**Tuning the Poisson's ratio of LuPO4 (I4_1/amd) by pressure**

We look for the pressure that brings the Poisson's ratio of LuPO4 (I4_1/amd) to 0.3236, within 0.0020, calculating each setting with PBEsol in VASP. We can only run the calculations at 0, 3, 6 and 12 GPa.

At 0 GPa, the first result is 0.3009. The value from the first run, made at the extreme setting, is too low. With only one direction left, we take 3 GPa next. The result is 0.3134.

The linear estimate from the last two runs puts the target near 5.4 GPa. We run at 6 GPa, the closest setting available, and get 0.3236. That is within the tolerance, and the search ends after three runs.

Here is every run from the steps above, listed in the order we made them.

```
pressure (GPa)  Poisson's ratio
0                        0.3009
3                        0.3134
6                        0.3236
```